### Finding the pressure that gives TaNbN2 (P2/m) a chosen density

The question is which pressure brings the density of TaNbN2 (P2/m) to 12.01 g/cm³, within 0.02 g/cm³. Runs with PET-OMAD-S in UPET 0.3.1 are used to find it. The available runs cover the settings 0, 3, 6 and 12 GPa. No other setting can be run.

At 0 GPa, the result is 11.94 g/cm³. It is known that pressure raises the density. With the current value too low, this fixes the side on which the next setting lies. The run at 6 GPa gave 12.15 g/cm³.

A linear estimate puts the target at roughly 2.0 GPa. The nearest setting, 3 GPa, gives 12.05 g/cm³. The target of 12.01 g/cm³ is not reached within the tolerance by any available setting. It lies between the results for 0 GPa and 3 GPa, which are neighbours in the range. The result for 3 GPa is nearer, at 12.05 g/cm³. A linear estimate puts the target at about 1.9 GPa.